Using VASP 6.6.1 with PBEsol, I determine at which pressure the lattice parameter a of K2NbSbO6 (P4/mmm) is 3.9213 Å, to within 0.0060 Å. The set of settings I can compute is fixed to 0, 5, 10, 15 and 20 GPa, and no other setting can be checked.

My first calculation is at 20 GPa, with a result of 3.8666 Å. So far the value is too low. It is known that pressure usually shortens the lattice parameters. I therefore choose 15 GPa as the next setting and obtain 3.8918 Å. A straight line through the last two runs reaches the target at about 9.1 GPa. The nearest available setting is 10 GPa, which gives 3.9196 Å. This is close enough to 3.9213 Å, so no further run is needed.

I list the complete sequence of runs below, in the order in which I performed them.

| pressure (GPa) | a (Å) |
|---|---|
| 20 | 3.8666 |
| 15 | 3.8918 |
| 10 | 3.9196 |